# Selecting among crystals that contain tantalum by Fermi velocity

Which of 8 crystals that contain tantalum has a Fermi velocity of 5.3 ×10⁵ m/s, within 0.1 ×10⁵ m/s? To answer this, the candidates are calculated one at a time with TM in VASP 6.6.1.

The following table collects known values. It lists the volume per atom of each candidate, as found in earlier calculations.

```
candidate	volume per atom (Å³)
TaRu3 (Cu3Au type)	14.51
TaPd2 (I4/mmm)	15.65
TaMoN2 (P-6m2)	10.46
TaIr3 (Cu3Au type)	14.71
TaAu (P4/nmm)	17.30
TaPt (Pmma)	16.03
TaPt3 (Cu3Au type)	15.48
TaRh3 (Cu3Au type)	14.43
```

Earlier results for crystals that contain tantalum show that those with a larger volume per atom mostly have a lower Fermi velocity. This guides the choice. The first calculation is for TaPt3. Its Fermi velocity is 2.5 ×10⁵ m/s. This lies below the target. A crystal with a smaller volume per atom is tried next: TaRh3, at 14.43 Å³. The result is 5.3 ×10⁵ m/s. This crystal is the one sought. The search took two runs.